Searching crystals of three elements for a set density

Among 12 crystals of three elements, the aim was a density of 3.4 g/cm³ to within 0.3 g/cm³. Each candidate was calculated in turn with PBE in the unnamed plane-wave code.

Below is the mean atomic mass of each candidate, which was known before the search.

```
candidate,mean atomic mass (u)
Na3SI (Pm-3m),45.59
NbCoSi2 (Pmmm),52.00
NbAlO4 (Cmc2_1),30.65
YScO3 (cubic perovskite),36.37
Y3ScAu4 (Im-3m),137.44
YTlO3 (R32),68.26
TaCoSi2 (Pmmm),74.01
TiNb3N4 (Imm2),47.83
MgGeP2 (Pna2_1),39.72
ZrCoAs (P-42m),75.03
CsCoCl3 (P6_3/mmc),59.64
Si2PbN4 (Cc),45.63
```

Among crystals of three elements, earlier results had shown that the density was mostly higher where the mean atomic mass was higher. We used this to pick candidates. The search began with Na3SI, at 2.5 g/cm³. Too low: the next choice was CsCoCl3, whose mean atomic mass was higher at 59.64 u. The result was 3.5 g/cm³. It met the target of 3.4 g/cm³, so no further crystals were examined.